Search among 13 crystals of space group Cmmm for one with a Debye temperature of 793 K, with a tolerance of 10 K. The Debye temperature of each candidate is calculated in turn, with rigid-ion Morse in LAMMPS 22 Jul 2025.

From earlier runs, the volume per atom of each candidate is as follows.

| candidate | volume per atom (Å³) |
|---|---|
| Ba2CaTi3O9 | 12.4 |
| TiSnO4 | 11.2 |
| SrCaZr2O6 | 13.7 |
| TiGeO4 | 9.9 |
| Ba2CaSn3O9 | 13.7 |
| SiGeO4 | 8.9 |
| SiGe2SnO8 | 9.7 |
| ZrTi3O8 | 11.0 |
| ZrGeO4 | 11.1 |
| Ba3Zr2SnO9 | 14.5 |
| Ba4SrZr5O15 | 14.7 |
| TiSiO4 | 9.4 |
| GeSn3O8 | 11.3 |

Guiding the choice: in earlier results for crystals of space group Cmmm, those with a larger volume per atom mostly had a lower Debye temperature. The search starts with TiSiO4, whose Debye temperature comes out at 879 K. Above target, so the next pick is ZrTi3O8, whose volume per atom, 11.0 Å³, is larger. Result: 794 K. This is the crystal we were looking for, so the search stops here.